Among 11 films with (010) faces, we seek one whose ionisation energy equals 6.001 eV within 0.080 eV. The ionisation energy is computed with LDA in VASP 6.6.1, for a single candidate per run. For each candidate, the band gap is known from previous calculations, as listed here.

```
candidate        crystal structure    film  band gap (eV)
Ge2Sb2Se5(010)                  Cm   5.6 Å          0.850
Ge5Te4S(010)                    Cm   4.1 Å          0.462
HfSnS3(010)                   Pnma   5.5 Å          1.476
HfSiO4(010)                   Cmmm   6.5 Å          2.008
ZnCdSb3I(010)                   Cc  10.0 Å          0.313
Ga2S3(010)                      Cc  12.6 Å          1.876
BaSnS2(010)                 P2_1/c  17.8 Å          1.623
AlIn2SbAs2(010)               Imm2   4.3 Å          0.948
GeSnS2(010)                     Cm   7.7 Å          0.724
ScInCu2O4(010)                C2/m   8.1 Å          0.846
Si2GeN4(010)                P2_1/m   7.4 Å          1.020
```

The choice is guided by earlier results for films with (010) faces. In those, crystals with a larger band gap mostly show a higher ionisation energy.

Run 1: HfSiO4(010), which gives 7.643 eV.

That is too high, so a crystal with a smaller band gap is next: Si2GeN4(010), with a band gap of 1.020 eV. It gives 6.054 eV.

This value matches the target of 6.001 eV, so the crystal is the one sought, and we stop here.